# Search over biaxial strain in the (001) plane for a chosen volume per atom of SrS (rock salt)

The aim was to find the biaxial strain in the (001) plane at which the volume per atom of SrS (rock salt) reached 26.139 Å³, within 0.070 Å³. Calculations with PBE+D3(BJ) in GPAW 26.7.0 were used. Runs were possible only at -1.5, -0.75, 0, +0.75 and +1.5 %.

A first calculation at 0 % returned 26.868 Å³. It is known that stretching a crystal usually gives it more volume. Because the current value was too high, -0.75 % was chosen next. It gave 26.522 Å³.

From a straight line through the last two points, the target lay at about -1.58 %. A run at the nearest available setting, -1.5 %, returned 26.177 Å³. The result fell inside the tolerance, so no further runs were made. The search took three runs.